Here's the question. At what biaxial strain in the (010) plane does the volume per atom of RhRu (P2/m) reach 13.909 Å³, within 0.020 Å³? We answer it with PBE calculations in Quantum ESPRESSO. We can't pick any setting we like. We can run at 0, +0.75, +1.5 and +2.25 %, and only there.

The first run is at +2.25 %, and it gives 14.356 Å³.
So far the value is too high. We know that stretching a crystal usually gives it more volume. So the next setting is +0.75 %. It gives 14.056 Å³.
The straight line through the last two results reaches the target near +0.02 %. So next is 0 %, the closest we have. That gives 13.914 Å³.
That is inside the tolerance. We end the search after three runs.

This table collects the runs we just went through, in order.

```
strain (%)  volume per atom (Å³)
2.25                      14.356
0.75                      14.056
0                         13.914
```